I search 12 crystals of three elements for a maximum zone-centre phonon frequency without LO shift of 433 cm⁻¹, allowing 20 cm⁻¹. One candidate at a time, I compute the maximum zone-centre phonon frequency without LO shift with r2SCAN in the unnamed code. For each candidate I already know the mean nearest-neighbour distance from earlier calculations:

| candidate | mean nearest-neighbour distance (Å) |
|---|---|
| NbAlN2 (P-3m1) | 2.09 |
| CeRu4P12 (Im-3) | 2.37 |
| HfGeO4 (P6_3mc) | 1.76 |
| CaAlGe (P-6m2) | 2.73 |
| AlSbAs2 (P-4m2) | 2.55 |
| SrCa2O3 (Immm) | 2.33 |
| HfTiC2 (P4/mmm) | 2.25 |
| CrPb2O5 (C2/m) | 1.89 |
| Ta3NbC4 (P4/mmm) | 2.22 |
| Ti3NbGe2 (I4mm) | 2.64 |
| TaMo3N4 (P-6m2) | 2.17 |
| HfSnSe4 (Imma) | 2.69 |

In earlier results for crystals of three elements, the maximum zone-centre phonon frequency without LO shift is mostly lower when the mean nearest-neighbour distance is larger. This tells me which candidate to try. First I calculate Ti3NbGe2: 362 cm⁻¹. To bring the value up I need a smaller mean nearest-neighbour distance, so I calculate AlSbAs2 (2.55 Å) and find 315 cm⁻¹. This is against the rule of thumb: AlSbAs2 lies further from the target. Other factors besides the mean nearest-neighbour distance matter, so I keep searching. Since that falls short, I pick CeRu4P12, with the smaller mean nearest-neighbour distance of 2.37 Å. Its result is 424 cm⁻¹. That matches the target of 433 cm⁻¹ within the tolerance, so I stop here.